## Identifying a crystal with a prescribed band gap among crystals of space group R-3 that contain oxygen

Which of 10 crystals of space group R-3 that contain oxygen has a band gap of 3.765 eV, within a tolerance of 0.070 eV? To answer this, the band gap of individual candidates is calculated in turn with HSE06@PBE in GPAW 26.7.0. The calculations were performed on crystal structures that had first been relaxed with PBE. For all candidates, the mean atomic mass is known in advance and is given below.

| candidate | mean atomic mass (u) |
|---|---|
| CaSnBi2O6 | 67 |
| TaPb2BiO6 | 90 |
| Ba2TaBiO6 | 76 |
| NaLiN2O6 | 15 |
| ZrZnB2O6 | 27 |
| Li16Ta2N8O | 22 |
| ZrCdB2O6 | 32 |
| TaNbH2O6 | 37 |
| Ba2LaTaO6 | 69 |
| ZrHgB2O6 | 41 |

Earlier results for crystals of space group R-3 that contain oxygen show that those with a higher mean atomic mass mostly have a smaller band gap. This tendency guides the choice of candidates here. Starting with NaLiN2O6, the calculated band gap is 5.114 eV. This value is too high, so a crystal with a higher mean atomic mass is considered next: ZrHgB2O6, whose mean atomic mass is 41 u. It gives 3.877 eV. Since the result exceeds the target, the next candidate is chosen with a higher mean atomic mass. This is Ba2LaTaO6, with a mean atomic mass of 69 u, and its calculation yields 5.353 eV. Against the expected tendency, Ba2LaTaO6 takes the value further from the target. Evidently, the mean atomic mass does not determine the outcome on its own. Since the result exceeds the target, the next candidate is chosen with a higher mean atomic mass. This is TaPb2BiO6, with a mean atomic mass of 90 u, and its calculation yields 2.941 eV. A linear estimate from the last two results puts the target near a mean atomic mass of 83 u. The closest remaining candidate is Ba2TaBiO6 (76 u), which yields 3.790 eV. With this result, the crystal sought has been found, the target of 3.765 eV having been met after five runs.